For Sb2TeSe2 (R-3m), the density depends on the biaxial strain in the (0001) plane. Runs with PBE+D3(BJ) in CP2K 2026.2 find the biaxial strain in the (0001) plane that gives 6.14 g/cm³, within 0.01 g/cm³. Only the settings -2, -1, 0, +1 and +2 % can be computed.

At −1 %, the first run gives 6.30 g/cm³. Result so far: too high. From physics, stretching a crystal usually lowers its density. The search therefore continues with 0 %, which gives 6.25 g/cm³. A straight line through the last two runs reaches the target at about +2.2 %. The nearest available setting is +2 %. It gives 6.14 g/cm³. This matches 6.14 g/cm³ within the tolerance. The search stops after three runs.